## The strain along [111] under uniaxial stress required for a chosen transverse strain in NiSi2 (fluorite)

The problem is to find the strain along [111] under uniaxial stress at which the transverse strain of NiSi2 (fluorite) reaches 0.663 %, within 0.070 %. Calculations with PET-OMAD-S in UPET are used to answer it. Only the settings -2, -1, +1 and +2 % may be used for runs. Intermediate values are not accessible.

The first run, at +1 %, gives -0.357 %. Because a crystal that is stretched in one direction usually shrinks across it, a result that is too low tells us on which side of the current setting to look. The next run uses -2 % and yields 0.706 %. The result is within the tolerance, so the target of 0.663 % is met and no further runs are needed. For reference, interpolation between the runs gives about -1.88 % as the setting for exactly 0.663 %.